Runs with MACE-MPA-0 in MACE 0.3.16 were used to locate the strain along [11-20] under uniaxial stress at which the transverse strain of In4As3P (R3m) equals 0.400 % to within 0.080 %. The set of possible settings is fixed: -2.4, -1.2, +1.2 and +2.4 %.

The first run is at +2.4 % and gives -0.767 %. So far the value is too low. The next setting follows from the fact that a crystal that is stretched in one direction usually shrinks across it, which points to +1.2 %. Its result is -0.383 %.

A straight line through the last two runs reaches the target at about -1.2 %. The nearest available setting is -1.2 %, which gives 0.381 %. That result is within the tolerance of the target, which ends the search.

The table below lists every run from the steps above in chronological order.

| strain (%) | transverse strain (%) |
|---|---|
| 2.4 | -0.767 |
| 1.2 | -0.383 |
| -1.2 | 0.381 |